A search for a given maximum zone-centre phonon frequency without LO shift among crystals of space group P-6m2

The goal is a maximum zone-centre phonon frequency without LO shift of 153.14 cm⁻¹, within 20.00 cm⁻¹. There are 14 crystals of space group P-6m2 to choose from, and each is calculated with PET-OMat-S in UPET only when needed.

The following table gives the mean atomic mass, which is known in advance for all candidates:

| candidate | mean atomic mass (u) |
|---|---|
| In2NiCu2Au | 102.1 |
| Al6CoRh | 40.5 |
| Sr2AgAuSb2 | 120.6 |
| Mn2CoRuGe2 | 69.2 |
| Co7Ir | 75.6 |
| Mn2PbSb | 109.7 |
| MgZnO2 | 30.4 |
| Al5W2N7 | 42.9 |
| Na2VCS | 28.2 |
| Ti2MoSiC2 | 40.6 |
| ZrIr6Si3Ge3 | 119.0 |
| InNi3Bi | 100.0 |
| Ta2WN3 | 98.0 |
| Sr2Zn5Cd5 | 88.7 |

In earlier results for crystals of space group P-6m2, crystals with a higher mean atomic mass mostly show a lower maximum zone-centre phonon frequency without LO shift. That is the rule used here to select candidates.

The first candidate is Ti2MoSiC2, with a maximum zone-centre phonon frequency without LO shift of 659.46 cm⁻¹. Since the result is too high, we pick a crystal with a higher mean atomic mass, namely Sr2AgAuSb2 (120.6 u), and get 153.13 cm⁻¹. This crystal matches the target of 153.14 cm⁻¹ within the tolerance, so it is the one we were looking for.